The question was which of 8 crystals of the CsCl type that contain copper had a maximum zone-centre phonon frequency without LO shift of 148.7 cm⁻¹, within 3.0 cm⁻¹. We calculated the maximum zone-centre phonon frequency without LO shift one candidate at a time, with LDA in VASP 6.6.1. Earlier work had computed the volume per atom for all candidates. The values follow.

| candidate | volume per atom (Å³) |
|---|---|
| CuPd | 12.636 |
| NbCu | 14.513 |
| TiCu | 13.580 |
| ScCu | 15.994 |
| ZrCu | 16.333 |
| YCu | 19.441 |
| ZnCu | 11.908 |
| HfCu | 15.764 |

We relied on a trend seen in crystals of the CsCl type that contain copper. Where the volume per atom was larger, the maximum zone-centre phonon frequency without LO shift was mostly lower. The next candidate was picked on that basis.

First came CuPd. Its maximum zone-centre phonon frequency without LO shift was 229.7 cm⁻¹.

The result was above the target. We chose YCu, whose volume per atom was larger at 19.441 Å³. It gave 150.1 cm⁻¹.

That result lay within the tolerance. This was the crystal looked for, found after two runs.